The formation energy of crystals that contain niobium and the choice of a candidate

Among 8 crystals that contain niobium, one with a formation energy of -0.942 eV/atom to within 0.100 eV/atom is sought. Each candidate in turn is calculated with PBEsol in the unnamed code. The following table gives the known mean atomic mass of every candidate.

| candidate | structure | mean atomic mass (u) |
|---|---|---|
| ZrNbSi2 | P2_1/m | 60.1 |
| TaNb2WC4 | P4/mmm | 74.8 |
| NbMo | Cmme | 94.4 |
| Nb3AlRu8 | R3m | 92.9 |
| YNbO4 | C2/m | 41.0 |
| NbV3O8 | Cm | 31.1 |
| TiNb2N3 | C2/m | 45.9 |
| TaNbW2 | P2/m | 160.4 |

Earlier results for crystals that contain niobium show that those with a higher mean atomic mass mostly have a higher formation energy. This relation guides the choice among the candidates.

The first candidate is Nb3AlRu8, whose formation energy comes out as 0.007 eV/atom. The value exceeds the target, so the search moves to a lower mean atomic mass, taking TiNb2N3 (45.9 u). Its result is -1.432 eV/atom. A straight line through the last two results suggests a mean atomic mass near 61.9 u. ZrNbSi2, at 60.1 u, is the nearest remaining candidate and yields -0.818 eV/atom. Taken together, the results and the rule that guided the search place the wanted crystal at a mean atomic mass between 45.9 u and 60.1 u. None of the candidates not yet computed falls in this interval, so the search ends without a match. The closest result is that of ZrNbSi2, at -0.818 eV/atom.